### Crystals that contain indium: selecting by effective electron mass

We search 9 crystals that contain indium for an effective electron mass of 0.49 mₑ, within 0.02 mₑ. The calculations use r2SCAN in VASP. One candidate is done at a time. The table lists the band gap of each candidate. The values come from earlier calculations.

| candidate | structure | band gap (eV) |
|---|---|---|
| InAgBr4 | P2_1/c | 1.029 |
| Y2Sc3In3N8 | Pm | 1.295 |
| Sr2InPO6 | P4/mmm | 0.728 |
| ScInN2 | Pna2_1 | 2.390 |
| Sc2In2BN5 | R3m | 1.310 |
| In5As2P3 | Cm | 0.614 |
| Ga2InN3 | R3 | 1.193 |
| KInF4 | I-4m2 | 4.847 |
| In4TeS3 | P2_1 | 1.485 |

For crystals that contain indium, a larger band gap mostly goes with a larger effective electron mass. We use this to pick the next candidate.

1. The search begins with In4TeS3, whose effective electron mass is 0.44 mₑ.
2. The last result is too low. So a crystal with a larger band gap is next: ScInN2, with 2.390 eV. It gives 0.48 mₑ.

This is the crystal that was sought.